Among 14 crystals of space group Fm-3m, we search for one with a maximum zone-centre phonon frequency without LO shift of 380 cm⁻¹ within 20 cm⁻¹, calculating each candidate separately with LDA in VASP 6.6.1. The table below lists the bulk modulus of every candidate, taken from earlier calculations.

```
candidate	bulk modulus (GPa)
BaSrTi2O6	198
SrTi2PbO6	203
SrZr2PbO6	180
Li3Mg	21
Ti3Al	124
Tl2TeCl6	28
LiAg7	119
SrHf2PbO6	191
BaSrHf2O6	188
Li3Cd	28
LiHf2BiO6	191
Ba2TiSnO6	180
Li3Ag	33
Li3Ga	32
```

The next candidate was chosen using a trend from earlier results for crystals of space group Fm-3m: a higher bulk modulus mostly goes with a higher maximum zone-centre phonon frequency without LO shift.

For the first candidate, Ba2TiSnO6, the result is 765 cm⁻¹. Because this is too high, we move to a lower bulk modulus and calculate Li3Ag, whose bulk modulus is 33 GPa. This gives 379 cm⁻¹. The result matches the target of 380 cm⁻¹ within the tolerance, so this crystal is the one sought.